Here the question is which of 11 crystals that contain gallium has a band gap of 0.248 eV, within 0.060 eV. To answer it, I calculate the band gap with optB88-vdW in SIESTA 5.4.2, one crystal at a time. The geometries were fixed in advance by a relaxation with PBEsol, and these calculations used them as they were. As a guide, here is the known mean atomic mass of each candidate.

| candidate | mean atomic mass (u) |
|---|---|
| Y2GaBAs4 (Pm) | 69.8 |
| Na2GaNiF7 (Imma) | 27.9 |
| Y2ScAl2GaN6 (C2) | 35.9 |
| Ba4AlGa3Si4H4 (P3m1) | 56.4 |
| Al3Ga3Sb2As4 (P3m1) | 69.4 |
| AlGaIn2As4 (Pm) | 78.3 |
| Zr2Ga (I4/mcm) | 84.1 |
| YAlGaN3 (I4mm) | 37.9 |
| Al5GaSb2As4 (P3m1) | 62.3 |
| Al3Ga2InP6 (Cm) | 43.4 |
| Ga2CuIr (Heusler) | 98.8 |

For crystals that contain gallium, earlier results suggest that the band gap is mostly smaller where the mean atomic mass is higher. I let this guide the search.

1. I begin the search with Al3Ga2InP6 and obtain a band gap of 1.565 eV.
2. Too high, so the next candidate should have a higher mean atomic mass. I pick Ga2CuIr, with 98.8 u, which gives 0.000 eV.
3. A straight line through the last two results puts the target at a mean atomic mass of about 90.0 u. Of the crystals left, Zr2Ga comes nearest, with 84.1 u, and it gives 0.000 eV.
4. The result lies below the target. Next I take AlGaIn2As4, with a lower mean atomic mass of 78.3 u, and obtain 0.261 eV.

This candidate is the one I wanted, found after four runs.